Using LAMMPS with MEAM, runs at several settings were made to find the biaxial strain in the (100) plane at which the density of FeCo3 (P4/mmm) is 8.342 g/cm³, within 0.010 g/cm³. Only the settings -1, 0, +1 and +2 % were available for the runs.

Starting at 0 %, the calculation returns 8.541 g/cm³.

It is known that stretching a crystal usually lowers its density. As the current value was too high, this pointed towards +1 %, and that run returned 8.448 g/cm³.

A linear estimate from the last two runs puts the target near +2.1 %, so I chose the nearest available setting, +2 %, where the result is 8.346 g/cm³.

This value is sufficiently close to the target, and so no further runs were needed.

Every run described in this section appears in the table below, ordered from first to last.

| strain (%) | density (g/cm³) |
|---|---|
| 0 | 8.541 |
| 1 | 8.448 |
| 2 | 8.346 |